The task is to find the biaxial strain in the (001) plane at which the mean nearest-neighbour distance of Ba2HfTiO6 (P4/mmm) reaches 2.180 Å, within 0.002 Å. PBEsol calculations in Quantum ESPRESSO provide the answer. We can run calculations only at -1.5, 0, +1.5 and +3 %.

We start at 0 % and obtain 2.169 Å. The current result is too low, and stretching a crystal usually moves its atoms apart. The search therefore tries +3 % next and obtains 2.192 Å. A straight line through the last two runs reaches the target at about +1.4 %. The nearest available setting is +1.5 %, which gives 2.181 Å. This lies within the tolerance around the target of 2.180 Å, so the search stops after three runs.